We have 9 crystals that contain oxygen and want one with a maximum zone-centre phonon frequency without LO shift of 818.1 cm⁻¹, give or take 20.0 cm⁻¹. The maximum zone-centre phonon frequency without LO shift is calculated with MACE-MPA-0, using MACE, for one crystal at a time. The table below lists the mean atomic mass of each candidate, which is already known.

```
candidate   structure  mean atomic mass (u)
MgZn4O5          R-3m                    37
SrCaO4           I422                    32
ZrHfN2O          I4mm                    63
Rb2Li2Br2O     I4/mmm                    52
MgSc2Si2O8      P-3c1                    23
MgCd2O3         P-3m1                    50
TaAlO4           Pbcn                    45
ZnCdSn4O10       Amm2                    51
LiAg3O2         Pn-3m                    60
```

We can use what is known about crystals that contain oxygen. In earlier results, those with a higher mean atomic mass mostly had a lower maximum zone-centre phonon frequency without LO shift, and we choose the next candidate accordingly.

1. For LiAg3O2, our first candidate, the calculation gives 311.2 cm⁻¹.
2. Since we are below the target, we move to a lower mean atomic mass. The candidate is MgZn4O5 (37 u), and it gives 531.2 cm⁻¹.
3. That is too low, so we turn to a crystal with a lower mean atomic mass: MgSc2Si2O8, with 23 u. It gives 1061.8 cm⁻¹.
4. A straight line through the last two results puts the target at a mean atomic mass of about 29 u. Of the candidates left, SrCaO4 comes nearest, with 32 u, and it gives 806.6 cm⁻¹.

This crystal meets the target of 818.1 cm⁻¹ within the tolerance, so it is the one we were looking for. The search took four runs.